## Effect of biaxial strain in the (0001) plane on the density of Ti2CN (R-3m)

The search determines the biaxial strain in the (0001) plane at which the density of Ti2CN (R-3m) reaches 5.115 g/cm³ to within 0.010 g/cm³, using PBEsol calculations in VASP. Results are available solely for 0, +1, +2 and +3 %.

The search starts at 0 %, with 5.267 g/cm³. With the current value too high, the search moves to +2 %, because stretching a crystal usually lowers its density. This setting gives 5.120 g/cm³. The target of 5.115 g/cm³ is thus met within the tolerance.